I looked for the share of Al replaced by In at which Al3GaO6 (Cm) has a lattice parameter b of 3.121 Å, within 0.020 Å. The runs used PBE in SIESTA 5.4.2. We can only run it at 0, 33.3, 66.7 and 100 %.

The starting point was 0 %, which gave 2.972 Å. The first run used a setting at one end of the range, and its value was too low. So only settings on one side are left. Next I tried 66.7 %. It gives 3.177 Å. A straight line through the last two runs reaches the target at about 48 %. The nearest available setting is 33.3 %. It gave 3.060 Å. I could not reach 3.121 Å. The neighbouring settings 33.3 % and 66.7 % bracket it, but both results are outside the tolerance. 66.7 % is closest, with 3.177 Å. A straight line between them crosses the target near 51 %.